r2SCAN+D3(BJ) calculations in VASP 6.6.1 are used to identify, among 11 crystals of space group P-3m1, a crystal whose formation energy equals -0.29 eV/atom within 0.07 eV/atom. One candidate is calculated at a time. For each candidate, the volume per atom obtained in earlier calculations is summarised in the table below.

```json
[
  {"candidate": "Mg3P2", "volume per atom (Å³)": 18.94},
  {"candidate": "GeSnSe4", "volume per atom (Å³)": 24.56},
  {"candidate": "Al2CdSnO6", "volume per atom (Å³)": 11.52},
  {"candidate": "TiReS4", "volume per atom (Å³)": 18.52},
  {"candidate": "AsS", "volume per atom (Å³)": 20.79},
  {"candidate": "TiSnSe4", "volume per atom (Å³)": 24.21},
  {"candidate": "Ga2CdSnO6", "volume per atom (Å³)": 12.07},
  {"candidate": "In2CdSnO6", "volume per atom (Å³)": 13.33},
  {"candidate": "Sb4TeSe", "volume per atom (Å³)": 29.41},
  {"candidate": "TaWS4", "volume per atom (Å³)": 18.70},
  {"candidate": "TaSnS4", "volume per atom (Å³)": 21.00}
]
```

The choice of candidates is guided by earlier results for crystals of space group P-3m1, in which those with a larger volume per atom mostly show a higher formation energy.

The search begins with Mg3P2, for which a formation energy of -0.80 eV/atom is calculated. Since this result is too low, a crystal with a larger volume per atom is selected next: TiSnSe4, with 24.21 Å³, which gives -0.84 eV/atom. The value obtained for TiSnSe4 does not follow the expected trend, suggesting that factors other than volume per atom play a role. Further candidates are calculated. As the result is too low, Sb4TeSe is calculated next, its volume per atom of 29.41 Å³ being larger. It yields -0.07 eV/atom. The result lies above the target, and the next candidate is therefore GeSnSe4, whose volume per atom is smaller at 24.56 Å³. A value of -0.28 eV/atom is obtained. The target of -0.29 eV/atom is thus met by this crystal, and no further candidates were examined.